# Finding a target effective electron mass among crystals that contain scandium

Target effective electron mass: 0.899 mₑ, within 0.070 mₑ. Candidates: 10 crystals that contain scandium. Calculated one by one, r2SCAN, GPAW.

Below is the minimum direct gap for every candidate, taken from earlier calculations.

```
candidate,minimum direct gap (eV)
ScGe3H3O6 (R3m),2.581
Li2ScBiS4 (C2/m),2.085
Rb2KScF6 (Fm-3m),7.426
KScSiO4 (P6_3),4.890
Y2Sc2AlN5 (C2/m),1.456
YScSi2O7 (C2),5.537
ScIn5N6 (R3),0.893
KScTi2O6 (Amm2),3.411
YScInN3 (Imm2),1.987
ScAlGaInAs4 (Pm),0.996
```

For crystals that contain scandium, a larger minimum direct gap mostly goes with a larger effective electron mass. That is from earlier results. We use it to pick the next candidate.

Started with YScSi2O7. Got 1.944 mₑ. The value is too high. With a smaller minimum direct gap of 2.581 eV, ScGe3H3O6 is next and gives 0.871 mₑ. This is the one. We stop here.